Looking through crystals of space group Pmm2 that contain molybdenum for a given mean nearest-neighbour distance

Let's find which of 11 crystals of space group Pmm2 that contain molybdenum reaches a mean nearest-neighbour distance of 2.73 Å, within 0.03 Å. The mean nearest-neighbour distance of each candidate comes from r2SCAN+rVV10 in VASP 6.6.1, one at a time. The table gives the mean atomic mass for each candidate, which we have already.

\begin{tabular}{lr}
\hline
candidate & mean atomic mass (u) \\
\hline
WMo3Te8 & 124.4 \\
La2WMoN6 & 64.2 \\
Ta2WMoP4 & 95.7 \\
Ta2ReMoP4 & 96.0 \\
Ta2WMoSe8 & 106.1 \\
Nb3AlPtMo3 & 98.6 \\
WMo3O8 & 50.0 \\
WMo3Se8 & 92.0 \\
AgPt2IrMo4 & 134.3 \\
WMo3S8 & 60.7 \\
HfMoN2 & 75.6 \\
\hline
\end{tabular}

So for crystals of space group Pmm2 that contain molybdenum, the earlier results suggest a rule: when the mean atomic mass is higher, the mean nearest-neighbour distance is mostly larger too. We use that to pick candidates. First we calculate Ta2ReMoP4. The result is 2.46 Å. The value is below the target, so we move to WMo3Te8, with its higher mean atomic mass of 124.4 u. It gives 2.72 Å. This result falls within the tolerance, which makes this crystal the one being looked for.